Screening crystals that contain zinc for a target shear modulus

The question is which of 12 crystals that contain zinc has a shear modulus of 118.48 GPa, within 2.00 GPa. I calculate the shear modulus for one candidate at a time with SevenNet-0 in SevenNet. Earlier calculations give the following mean nearest-neighbour distance for the candidates.

```
candidate    structure  mean nearest-neighbour distance (Å)
ZnCuO2           F-43m                                1.976
ZnBeHg2Te4        Pmm2                                2.615
ZnCd2TeSeS        Pmm2                                2.585
ZnGeN2             R3m                                1.893
ZnHgTeS            R3m                                2.571
MgZn2SeS2         P3m1                                2.404
CaZnFe4O8          R3m                                2.007
RbZn2BCl2O3        R32                                1.934
ZnAlGaSe4          I-4                                2.445
ZnSiO3            Pnma                                1.853
ZnO           wurtzite                                2.003
ZnCdO2            P3m1                                2.052
```

Guide for the search: among crystals that contain zinc, earlier results show that a larger mean nearest-neighbour distance mostly comes with a lower shear modulus.

Run 1: ZnGeN2, with a shear modulus of 66.13 GPa.

The value is below the target. I move to ZnSiO3, whose mean nearest-neighbour distance is smaller (1.853 Å), and obtain 119.87 GPa.

That matches the target of 118.48 GPa within the tolerance, and I stop after two runs.